The task was to set the strain along [0001] under uniaxial stress so that SiO2 (P6_3/mmc) had a volume per atom of 17.072 Å³, within 0.009 Å³. Calculations with PBEsol in VASP answered it. The answer had to come from runs at -0.8, 0, +0.8 and +1.6 %. Those were the only settings allowed.

The search began at 0 %, which gave 17.132 Å³. We had a value that was too high. The physics was clear: stretching a crystal usually gives it more volume. So −0.8 % came next. Its result was 17.069 Å³. That met the tolerance. The search was over after two runs.